The biaxial strain in the (0001) plane at which the density of YAlO3 (R-3c) reaches 5.02 g/cm³ within 0.02 g/cm³ is sought. It is determined by PBE calculations with VASP 6.6.1. Calculations can be carried out only at -1.5, 0, +1.5 and +3 %.

The first run, at +1.5 %, gives 5.14 g/cm³.

It is known that stretching a crystal usually lowers its density. With the current value too high, +3 % was therefore chosen next, and 5.02 g/cm³ was obtained.

With 5.02 g/cm³ at +3 %, the 5.02 g/cm³ target is reached after two runs.